## Finding the biaxial strain in the (001) plane that gives HfTi3O8 (P2) its wanted volume per atom

Which biaxial strain in the (001) plane gives HfTi3O8 (P2) a volume per atom of 10.660 Å³, within 0.020 Å³, is the question here, and calculations with PET-OMAD-S+D3(BJ) in UPET 0.3.1 settle it. Only the settings 0, +1, +2 and +3 % enter the calculations, so the answer must come from among them.

A first run at 0 % returns 10.416 Å³. The current result is too low, and stretching a crystal usually gives it more volume. The next run therefore uses +1 % and yields 10.536 Å³. Drawing a straight line through the two latest results puts the target near +2.0 %. At +2 %, the closest setting on offer, the result is 10.654 Å³. This is within the tolerance of the target value, so the search ends.

The next table sets out each of these runs in the order in which they were performed.

| strain (%) | volume per atom (Å³) |
|---|---|
| 0 | 10.416 |
| 1 | 10.536 |
| 2 | 10.654 |